# Searching over the biaxial strain in the (0001) plane for a wanted mean nearest-neighbour distance in MnNiGe (P6_3/mmc)

We look for the biaxial strain in the (0001) plane that brings the mean nearest-neighbour distance of MnNiGe (P6_3/mmc) to 2.4266 Å (tolerance 0.0020 Å), calculating with PBE in VASP. The available settings are -3, -2, -1 and 0 %, and no others.

A first run at 0 % comes out at 2.4488 Å. We are too high at the moment. Since stretching a crystal usually moves its atoms apart, -1 % is the sensible next step. It comes out at 2.4377 Å.

Going by a straight line through the last two results, the target should be near -2.0 %. At -2 %, the nearest setting, we get 2.4272 Å. Good enough. The search is finished.